Out of 9 crystals that contain barium, we want the one with a shear modulus of 85.1 GPa, within 3.0 GPa. Calculations use SevenNet-0 in SevenNet 0.13.0 and treat one candidate at a time.

Before starting, it helps to collect what earlier calculations tell us about the formation energy of each candidate:

```
candidate	structure	formation energy (eV/atom)
BaTiTe3	P6_3/mmc	-1.1571
Ba2ScTaO6	Amm2	-3.1842
BaF2	fluorite	-3.8802
Ba2NbBiO6	P4/mmm	-2.3556
BaFe2AsP	I4mm	-0.7482
Ba2Sr2BiSb	Imm2	-0.8720
BaNaNb2O6	P4/mmm	-2.6313
Ba2Hf3PbO9	P4/mmm	-3.1388
Ba2TiPbO6	Amm2	-2.4290
```

Among crystals that contain barium, a higher formation energy has so far mostly gone with a lower shear modulus. This guides the choice of the next candidate. The first calculation, for Ba2Hf3PbO9, gives 90.7 GPa. The value exceeds the target. Next is Ba2TiPbO6, with a higher formation energy, namely -2.4290 eV/atom. The calculation gives 56.1 GPa. As the value falls short of the target, the next candidate is chosen with a lower formation energy. This is BaNaNb2O6 (-2.6313 eV/atom), which yields 83.7 GPa. This crystal matches the target of 85.1 GPa, and the search ends after three runs.